The aim of this numerical experiment is to find the share of Zr replaced by Si at which the formation energy of La4Zr3O12 (R-3) reaches -3.44 eV/atom, within 0.03 eV/atom, using r2SCAN calculations in VASP 6.6.1. Only the settings 0, 33.3, 66.7 and 100 % are admissible in the runs, which means that the search proceeds over these values alone.

The first run, at 66.7 %, gives -3.52 eV/atom.

The result lies below the target. One run alone does not reveal the direction in which to move, so we try 33.3 % next and obtain -3.66 eV/atom.

A linear estimate based on the two latest runs puts the target near 86 %. Running at 100 %, the nearest available setting, we obtain -3.39 eV/atom.

The search ends without a setting that satisfies the tolerance. Settings 66.7 % and 100 % are neighbours and their results enclose the target of -3.44 eV/atom, yet both miss it by more than allowed. Interpolating linearly between them places the target near 87 %, while the closest actual result, -3.39 eV/atom, belongs to 100 %.